Selecting among crystals of space group P6_3/mmc by mean nearest-neighbour distance

Which of 8 crystals of space group P6_3/mmc has a mean nearest-neighbour distance of 2.17 Å, within 0.02 Å? The candidates were calculated one at a time with HSEsol in the unnamed code to answer this.

Each candidate's mean atomic mass, available before the search, appears in the table below.

| candidate | mean atomic mass (u) |
|---|---|
| Zr2S | 72 |
| Cu3Ir | 96 |
| Cu3Ge | 66 |
| Nb2AlN | 57 |
| Zr2GaC | 66 |
| Hf2S | 130 |
| AlCuO2 | 31 |
| Cu3Au | 97 |

Since earlier results for crystals of space group P6_3/mmc mostly pair a higher mean atomic mass with a larger mean nearest-neighbour distance, candidates were chosen with this in mind.

1. Zr2GaC is taken first, and its mean nearest-neighbour distance comes to 2.45 Å.
2. Being too high, the result leads to AlCuO2, a candidate with a lower mean atomic mass of 31 u. Its calculation gives 1.85 Å.
3. From a straight line through the last two results, the target should lie at a mean atomic mass of about 50 u. Among the remaining crystals, Nb2AlN, at 57 u, is closest and gives 2.33 Å.

After three runs, the search closes without finding the crystal. The rule that guided it, applied to the values obtained, calls for a mean atomic mass from 31 u to 57 u, but no remaining candidate has a mean atomic mass in that range. The closest value came from Nb2AlN, which gave 2.33 Å.